Calculations with SIESTA, using vdW-DF-C09, are performed candidate by candidate in order to find which of 9 sheets that contain selenium has a minimum direct gap of 1.101 eV, within 0.030 eV.

Earlier calculations give the mean nearest-neighbour distance of each candidate, as listed in the table below.

```
candidate           form  mean nearest-neighbour distance (Å)
WMoSe4      single layer                               2.5496
GeBi2Te3Se  single layer                               2.9982
ZrSeS           2 layers                               2.6007
SnSeS           2 layers                               2.6510
InSbTe2Se       2 layers                               2.9449
ZrHf2Se3S3      3 layers                               2.5779
ScSbTe2Se   single layer                               2.8937
Sn3Se2S4        2 layers                               2.6317
Sb2Te2Se        2 layers                               2.9831
```

The choice is guided by earlier results for sheets that contain selenium, in which the minimum direct gap is mostly smaller where the mean nearest-neighbour distance is larger.

1. For WMoSe4, the first crystal calculated, the minimum direct gap is 1.575 eV.
2. Being too high, the result points towards a larger mean nearest-neighbour distance. The choice falls on SnSeS (2.6510 Å), which gives 0.697 eV.
3. Of the candidates not yet calculated, ZrSeS, with a mean nearest-neighbour distance of 2.6007 Å, lies nearest to the linear estimate of 2.6043 Å. It gives 1.084 eV.

The result agrees with the target of 1.101 eV to within the tolerance, so this crystal is the one required.